The question is at which biaxial strain in the (001) plane the density of AlIn2Cu3O6 (C2/m) reaches 5.94 g/cm³, within 0.01 g/cm³. I answer it with PBEsol calculations in the unnamed plane-wave code. The protocol allows runs at 0, +1, +2 and +3 % and at no other settings.

The first run, at 0 %, gives 6.07 g/cm³.

The last run left the value too high. Given that stretching a crystal usually lowers its density, the next setting should be +1 %. With it I get 6.00 g/cm³.

I estimate the target at about +1.9 % with a straight line through the previous two runs. Running at +2 %, the nearest setting, I obtain 5.94 g/cm³.

That meets the target of 5.94 g/cm³ within the tolerance, and the search ends after three runs.

I list the complete sequence of runs below, in the order in which I performed them.

\begin{tabular}{lr}
\hline
strain (\%) & density (g/cm³) \\
\hline
0 & 6.07 \\
1 & 6.00 \\
2 & 5.94 \\
\hline
\end{tabular}